## Matching a chosen work function within films with (100) faces that contain silicon

The search covers 14 films with (100) faces that contain silicon, looking for a work function of 4.330 eV give or take 0.030 eV. Each candidate is calculated in turn, with LDA in the unnamed plane-wave code.

Values of mean nearest-neighbour distance for the candidates come from earlier calculations and are given below.

```
candidate         crystal structure                     film  mean nearest-neighbour distance (Å)
Ni4PdSi2Ge(100)                   –   9 Å, Pd at the surface                                2.277
Ni3SiGe2(100)                     –   8 Å, Si at the surface                                2.281
Si2Pb3C(100)                  I-4m2                    6.2 Å                                2.398
Ni4Si2GeSn(100)                   –   9 Å, Sn at the surface                                2.311
ZrTi2Ta3Si6(100)                  –  10 Å, Zr at the surface                                2.553
TiCoNiSi6(100)                 I4mm                    5.4 Å                                2.306
Ni2SiGe(100)                      –   9 Å, Ge at the surface                                2.305
ThPd2Si2(100)                I4/mmm                    8.4 Å                                2.516
Si2Ge3C(100)                   Imm2                    5.5 Å                                2.044
WMoSi4(100)                    Cmmm                    4.5 Å                                2.505
Ti2Ta3WSi6(100)                   –   10 Å, W at the surface                                2.507
TiTaSi2(100)                      –  10 Å, Ti at the surface                                2.538
Ni4PtSi2Ge(100)                   –   9 Å, Pt at the surface                                2.284
YIr2Si2(100)                 I4/mmm                    8.0 Å                                2.471
```

Earlier results suggest a rule for films with (100) faces that contain silicon. Those with a larger mean nearest-neighbour distance mostly show a smaller work function, and the next candidate is picked accordingly.

The search starts with Ni2SiGe(100), whose work function comes out at 4.854 eV. Too high. The next candidate should have a larger mean nearest-neighbour distance, so ThPd2Si2(100) (2.516 Å) is tried. It gives 4.345 eV. This is the crystal in question, and the search ends.